### Tuning the ionisation energy of GaAs (zinc blende) through the thickness of a film with (110) faces

Which thickness of a film with (110) faces puts the ionisation energy of GaAs (zinc blende) at 5.10 eV, allowing 0.01 eV either way? Runs with LDA in SIESTA 5.4.2 provide the answer. Runs were possible at a fixed set of values, namely 4, 6, 8 and 10 Å.

A first run at 4 Å returns 5.35 eV.

The first result, from an end of the range, was too high. All remaining settings lie on one side of it. The next choice is 8 Å. That run returns 5.10 eV.

The value falls within the tolerance. With two runs, the search is complete.